The pressure at which the density of Mg2GeO4 (spinel) equals 4.357 g/cm³, to within 0.010 g/cm³, is found by calculations in CP2K with optB88-vdW. The calculations are restricted to the settings 0, 3, 6 and 9 GPa.

The search begins at 0 GPa, where the value is 4.211 g/cm³. With the value too low, the next setting is chosen on the side indicated by physics: pressure raises the density. This gives 3 GPa, with the result 4.289 g/cm³. From the last two runs, a straight line puts the target near 5.6 GPa. Taking the closest setting, 6 GPa, gives 4.362 g/cm³. The result lies within the tolerance, and the search stops here, after three runs.